This search looks among 10 crystals that contain sulfur for a density of 5.735 g/cm³, within 0.200 g/cm³, calculating one candidate at a time with r2SCAN+rVV10 in the unnamed code. Known values of mean atomic mass for all candidates are as follows.

<table>
<tr><th>candidate</th><th>structure</th><th>mean atomic mass (u)</th></tr>
<tr><td>Pt4SeS3O4</td><td>P3m1</td><td>84.96</td></tr>
<tr><td>Zn2In2Se3S</td><td>P4/mmm</td><td>78.67</td></tr>
<tr><td>TaCu3S4</td><td>P-43m</td><td>62.48</td></tr>
<tr><td>W2Te3S</td><td>Cm</td><td>130.42</td></tr>
<tr><td>PtSnS4</td><td>C2/m</td><td>73.67</td></tr>
<tr><td>ZnCd2S3</td><td>Imm2</td><td>64.40</td></tr>
<tr><td>Ge7SnS8</td><td>Cm</td><td>55.23</td></tr>
<tr><td>AlSiS</td><td>R-3m</td><td>29.04</td></tr>
<tr><td>AlGaAg2S4</td><td>Aem2</td><td>55.09</td></tr>
<tr><td>La4TeSO4</td><td>Cmmm</td><td>77.93</td></tr>
</table>

In earlier results for crystals that contain sulfur, crystals with a higher mean atomic mass mostly show a higher density, and the candidates are chosen accordingly.

Starting with AlGaAg2S4, the density comes out as 4.297 g/cm³. Since the result is too low, PtSnS4 is chosen for its higher mean atomic mass (73.67 u). It gives 5.749 g/cm³. With the target of 5.735 g/cm³ met within the tolerance, this crystal is the one that was looked for.